# Screening of indium-doped crystals that contain nitrogen for a target change in volume per atom

The question addressed is which of 9 indium-doped crystals that contain nitrogen has a change in volume per atom of 1.91 %, within 0.05 %. The change in volume per atom is calculated one candidate at a time with PBEsol in VASP.

For each candidate, the distance to the site's neighbours has been determined in earlier calculations. These values are collected in the table below.

| candidate | crystal structure | defect | mean distance to neighbours (Å) |
|---|---|---|---|
| TiMoN2 | P-6 | In-doped, cell of 36 atoms | 2.219 |
| Mg2SiGeN4 | Pc | In-doped, cell of 32 atoms | 2.101 |
| Al4GaN5 | R3m | In-doped, cell of 40 atoms | 2.081 |
| AlGaAsN | R3m | In-doped, cell of 28 atoms | 2.436 |
| Al5BN6 | R3 | In-doped, cell of 48 atoms | 2.117 |
| Si5SnN8 | Pm | In-doped, cell of 28 atoms | 2.060 |
| HfGe5N8 | I-4 | In-doped, cell of 28 atoms | 2.132 |
| HgSiN2 | R3m | In-doped, cell of 28 atoms | 2.043 |
| AlBN2 | P-4m2 | In-doped, cell of 32 atoms | 2.032 |

Among indium-doped crystals that contain nitrogen, a larger distance to the site's neighbours has mostly been found together with a smaller change in volume per atom in earlier results. The choice of the next candidate is guided by this. A first calculation was made for In-doped HgSiN2, giving 3.06 %. That is too high, so the next candidate should have a larger distance to the site's neighbours: In-doped TiMoN2, with a distance to the site's neighbours of 2.219 Å. It gives 1.91 %. The target of 1.91 % is met by this crystal, so the search is ended here.